## Selection of crystals of space group I4/mmm by volume per atom

Which of 11 crystals of space group I4/mmm has a volume per atom of 10.625 Å³, to within 0.700 Å³? To answer this, the volume per atom is calculated for individual candidates in turn, using PBEsol in GPAW.

Each candidate is listed below together with its known mean atomic mass.

```
candidate       mean atomic mass (u)
VCo3                           56.94
CsAuBr3                       113.92
Hf2N2O                         80.20
Ge2SnTe3                      107.80
Al2Cu                          39.17
Mn2Fe2Co10NiPd                 61.00
MgIn2                          84.65
Zr2HfC3                        66.16
LuAu2B2C                      100.42
BaPd2As2                      100.00
In3AsP2                        80.22
```

Earlier results for crystals of space group I4/mmm show that those with a higher mean atomic mass mostly have a larger volume per atom. This guides the choice of the next candidate.

1. The initial candidate is Zr2HfC3, which gives 12.554 Å³.
2. With the result too high, a candidate with a lower mean atomic mass is selected, namely VCo3 at 56.94 u. It yields 10.693 Å³.

The search is therefore complete, with this crystal as the result after two runs.